The question is which of 10 crystals that contain aluminium has a Debye temperature of 352 K, within 20 K. The Debye temperature is calculated with PBE in GPAW 26.7.0, one candidate at a time. The table below lists the mean nearest-neighbour distance of every candidate, taken from earlier calculations.

| candidate | mean nearest-neighbour distance (Å) |
|---|---|
| AlBSbAs (P3m1) | 2.2548 |
| ScAlN2 (P4/mmm) | 2.1631 |
| AlPt3 (Cu3Au type) | 2.7721 |
| AlIn2SbAs2 (I-4m2) | 2.6307 |
| Al4PN3 (P-43m) | 2.0079 |
| Al3Cu (P4/mmm) | 2.6663 |
| Al3Ga3Bi2SbAs3 (Cm) | 2.5643 |
| AlNiCu2 (P2/m) | 2.5195 |
| Al2SbAs (R3m) | 2.5413 |
| LiMgAl (half-Heusler) | 2.7298 |

The choice is guided by earlier results for crystals that contain aluminium, in which the Debye temperature is mostly lower where the mean nearest-neighbour distance is larger.

1. The search starts with Al3Ga3Bi2SbAs3, which gives 253 K.
2. Since the result is too low, AlNiCu2 is taken next, with its smaller mean nearest-neighbour distance of 2.5195 Å. It gives 376 K.
3. Since the result lies above the target, the next candidate should have a larger mean nearest-neighbour distance. The choice is Al2SbAs (2.5413 Å), giving 323 K.

The search ends here. Its guiding rule and the values found so far require a mean nearest-neighbour distance between 2.5195 Å and 2.5413 Å, a range that none of the untried candidates occupies. The closest value, 376 K, was found for AlNiCu2.